The question for Al2SeS (R3m) is which number of layers gives a band gap of 1.86 eV within 0.03 eV. Runs with r2SCAN+D3(BJ) in VASP 6.6.1 settle it. All crystals entered the calculations in structures previously relaxed with PBE+D3(BJ). Runs are possible only at 1, 2, 3 and 4 layers, so the answer is limited to these settings.

The first run, at 4 layers, gives 1.75 eV. Run one was made at the edge of the available settings. Its value was too low, which leaves settings on one side only. Setting 2 layers comes next and gives 2.04 eV. With the target bracketed by 2 layers and 4 layers, we choose 3 layers in between and obtain 1.85 eV. The result is close enough to 1.86 eV, and no further runs are needed.